### Tuning the band gap of SiBPN4 (R3) by biaxial strain in the (10-10) plane

For SiBPN4 (R3), which biaxial strain in the (10-10) plane gives a band gap of 4.53 eV, within 0.02 eV? Each run is an r2SCAN+D4 calculation in the unnamed plane-wave code. The set of possible settings is fixed. It consists of 0, +1.5, +3 and +4.5 %.

The first run is at 0 %. It gives 4.81 eV. The first run used a setting at one end of the range. Its result was too high. Only settings on one side remain. The next run uses +3 % and gives 4.52 eV. The tolerance is met. The search stops here. The runs, interpolated, place exactly 4.53 eV near +2.90 %.